To find the share of Si replaced by Ge at which CoPd4PtSi3 (Pm) attains a lattice parameter c of 6.523 Å, within 0.020 Å, we performed a series of PBEsol calculations with VASP 6.6.1. Since runs are possible only at 0, 33.3, 66.7 and 100 %, the answer is restricted to these values.

Starting at 100 %, we obtain 6.880 Å. With the first run at the edge of the range giving too high a value, the search could continue in one direction only, and the run at 66.7 % then gave 6.579 Å.

Because the value moved towards the target but fell short, we went on to 0 %, where the calculation yields 6.453 Å. From a linear estimate through the previous two runs, the target should lie at about 37 %. The closest setting that can be used is 33.3 %, and it gives 6.530 Å. The result is thus within the tolerance, and the search concluded after four runs in total.

The table below lists all of the runs described above in the order in which they were performed.

```json
[
  {"share replaced (%)": 100, "c (Å)": 6.880},
  {"share replaced (%)": 66.7, "c (Å)": 6.579},
  {"share replaced (%)": 0, "c (Å)": 6.453},
  {"share replaced (%)": 33.3, "c (Å)": 6.530}
]
```